The aim is to find the biaxial strain in the (001) plane at which the minimum direct gap of ZnS (zinc blende) reaches 2.232 eV, within 0.003 eV. Calculations with PBE+D2 in ABINIT are used to answer this. For the relaxation of the structures, which was done first, PBEsol was used. Because the runs were restricted to -1, 0, +1 and +2 %, intermediate settings are not considered here.

The search begins at 0 %, where the result is 2.224 eV.
With the result below the target and no direction yet known, a second run at -1 % is needed. It gives 2.231 eV.
In total two runs were needed, as this result falls within the tolerance.